## Finding the biaxial strain in the (0001) plane that gives Ba2SO (R-3m) a desired band gap

At which biaxial strain in the (0001) plane does the band gap of Ba2SO (R-3m) come to 2.021 eV, within a tolerance of 0.008 eV? To answer this, a series of PBEsol calculations was run in FLEUR. Calculations are available only at -1, 0, +1 and +2 %, so the answer can be given only in terms of these settings.

The search begins at -1 %, where the calculation yields 1.852 eV. The opening run used a setting at the limit of the range, and its value turned out to be too low. This left only one side of the range open, so the search moved on to 0 %, where the value was 1.916 eV.

The last two runs, joined by a straight line, suggest that the target lies at about +1.6 %. The next run therefore uses +2 %, the nearest setting available, and gives 2.018 eV. With this value inside the tolerance, the search is complete, having taken three runs in total.